Here is our question. Which of 13 tin-doped crystals has a substitution energy of -1.001 eV, within 0.080 eV? We calculate the substitution energy for one candidate at a time, using PET-OMat-S+D3(BJ) in UPET 0.3.1.

We already know the change in volume per atom for every candidate from earlier calculations. Here they are.

```
candidate  crystal structure                                                                defect  change in volume (%)
MgGaInO4                 R3m                                            Sn-doped, cell of 28 atoms                 1.053
NbZn2BiN4                 Pm  Sn-doped, −0.75% biaxial strain in the (010) plane, cell of 32 atoms                -1.048
Al3SbAsP                P3m1                                            Sn-doped, cell of 24 atoms                 3.188
Al2InAs3                P3m1    Sn-doped, −1% biaxial strain in the (0001) plane, cell of 24 atoms                 1.298
ZrSe2              CdI2 type                                            Sn-doped, cell of 27 atoms                 0.917
AlCdAsSe                 R3m                                            Sn-doped, cell of 28 atoms                 2.380
ScInSi2O7                 C2                                            Sn-doped, cell of 44 atoms                -0.378
Al2CdTe4                 I-4                                            Sn-doped, cell of 35 atoms                 1.014
AlInP2                    Cm                                            Sn-doped, cell of 32 atoms                 1.368
SbBr3                    R-3                                            Sn-doped, cell of 32 atoms                 0.684
InB3Sb2P2                R3m                                            Sn-doped, cell of 32 atoms                 0.036
AlGa4As5                 I-4                                            Sn-doped, cell of 40 atoms                 1.404
Ga4TeSeS2               P3m1                                            Sn-doped, cell of 32 atoms                 1.779
```

Earlier results for tin-doped crystals show a trend. Those with a larger change in volume per atom mostly have a higher substitution energy. We use this to guide our choice.

The search starts at Sn-doped SbBr3. There the substitution energy is -0.136 eV. The value lies above the target. The next candidate should have a smaller change in volume per atom. Sn-doped InB3Sb2P2 has 0.036 %, and it gives 0.246 eV. Here the rule of thumb fails. Sn-doped InB3Sb2P2 moved us away from the target. The change in volume per atom does not explain everything. We continue. Since the result lies above the target, a crystal with a smaller change in volume per atom is taken next: Sn-doped NbZn2BiN4, at -1.048 %, which gives -0.949 eV. This is the crystal we were looking for. The search stops here.